At what pressure is the volume per atom of AlMoN2 (P-3m1) 9.013 Å³, to within 0.008 Å³? We find out with PBEsol calculations in Quantum ESPRESSO 7.5. Runs are possible only at 0, 1.5, 3 and 6 GPa.

A run at 0 GPa opens the search with 9.096 Å³.

With the value too high, the search turns to 1.5 GPa, because pressure lowers the volume per atom. The run gives 9.053 Å³.

A straight line through the last two runs reaches the target near 2.9 GPa. The nearest available setting is 3 GPa, which gives 9.011 Å³.

With this result inside the tolerance, the search ends. It takes three runs in all.